For YScGa2O6 (P-3m1), we search for the biaxial strain in the (10-10) plane at which the volume per atom equals 12.4 Å³ within 0.1 Å³. All runs use CHGNet 0.3.0 in the chgnet package. Runs are possible at -3, -1.5, 0, +1.5 and +3 %, and at no other setting.

The search begins at 0 %, which gives 12.1 Å³. We know that stretching a crystal usually gives it more volume. With the current value too low, this points to +1.5 %, which yields 12.2 Å³.

The last two runs, joined by a straight line, reach the target near +4.5 %. The run at +3 %, the nearest setting, returns 12.4 Å³. We accept this result, since it falls within the tolerance around the target 12.4 Å³. The search ends after three runs.